## The density of Sr3SiO (Imma) as a function of biaxial strain in the (100) plane

At which biaxial strain in the (100) plane does the density of Sr3SiO (Imma) come to 4.025 g/cm³, within 0.005 g/cm³? We answer this with calculations using PET-OMat-S+D3(BJ) in UPET. Only the settings -0.5, 0, +0.5 and +1 % were available for the calculations.

Our first run is at 0 %, and it comes out at 4.060 g/cm³. The value so far is too high. Since stretching a crystal usually lowers its density, the next setting should lie on the side that corrects this, so we try +0.5 %, which gives 4.028 g/cm³. With this result inside the tolerance, we can stop the search.